### The volume per atom of Ba2TaBiO6 (R-3) as a function of the biaxial strain in the (0001) plane

The question here is which biaxial strain in the (0001) plane brings the volume per atom of Ba2TaBiO6 (R-3) to 15.133 Å³ within 0.020 Å³, and we address it with LDA in SIESTA 5.4.2. Only the settings -1, 0, +1 and +2 % were available for the calculations, and any answer must be drawn from them.

We begin at 0 %, which yields 15.285 Å³.

The value so far was too high. Because stretching a crystal usually gives it more volume, the next run used -1 %, which gave 15.146 Å³.

This meets the target of 15.133 Å³ within the tolerance, and the search stops.